## Locating a desired volume per atom among crystals that contain rubidium

Using PBE in VASP, the volume per atom was computed candidate by candidate to find, among 8 crystals that contain rubidium, one at 30.0 Å³ within 1.0 Å³. The following table contains the mean atomic mass of all candidates, which was known in advance.

| candidate | structure | mean atomic mass (u) |
|---|---|---|
| Rb4P | P4/mmm | 74.57 |
| RbSi2 | I4_1md | 47.21 |
| Rb4ErP | F-43m | 90.02 |
| RbAgBr2 | R-3m | 88.29 |
| RbTaAs2 | P6/mmm | 104.07 |
| RbB3H3 | Fm-3m | 17.27 |
| RbBi3 | P6/mmm | 178.10 |
| RbP2 | fluorite | 49.14 |

Among crystals that contain rubidium, a higher mean atomic mass had mostly gone with a larger volume per atom in earlier results, and this was used to select the next candidate.

The calculation for RbTaAs2, the first candidate, yielded 35.6 Å³. To lower the result, we selected Rb4ErP, whose mean atomic mass of 90.02 u was lower, and obtained 48.5 Å³. With Rb4ErP, the result moved in the wrong direction, which indicated that the mean atomic mass was not all that counted. Further candidates were calculated. As the result was too high, RbB3H3 followed, with a lower mean atomic mass of 17.27 u. It gave 14.2 Å³. Drawing a straight line through the last two results gave an estimated mean atomic mass of about 50.78 u. The closest remaining candidate was RbP2, with 49.14 u, which gave 30.3 Å³. This crystal was accordingly the one sought, and no further candidates were examined after four runs.